Runs with HSE06 in VASP were used to locate the biaxial strain in the (0001) plane at which the volume per atom of MgWN2 (P6_3/mmc) equals 9.748 Å³ to within 0.020 Å³. We can run the calculations at -1, 0, +1 and +2 % and at no other setting.

At -1 %, the first calculation gives 9.436 Å³. So far the value is too low. The next setting follows from the fact that stretching a crystal usually gives it more volume, which points to 0 %. Its result is 9.595 Å³. A linear estimate from the last two points puts the target near +1.0 %. The closest setting that can be run is +1 %, and it gives 9.756 Å³. That meets the target within the tolerance, and the search ends there.